Finding the strain along [010] under uniaxial stress that gives Al2GaInSb3As (Pm) a target band gap

Which strain along [010] under uniaxial stress gives Al2GaInSb3As (Pm) a band gap of 0.364 eV, within 0.004 eV? We address this with r2SCAN calculations in VASP. Calculations are available only at -2, -1, 0, +1 and +2 %.

Our first run uses 0 % and returns 0.420 eV.

The first value is too high. To learn which way to move, we run at -2 %. This gives 0.365 eV. The search is complete after two runs, as this result lies within the tolerance.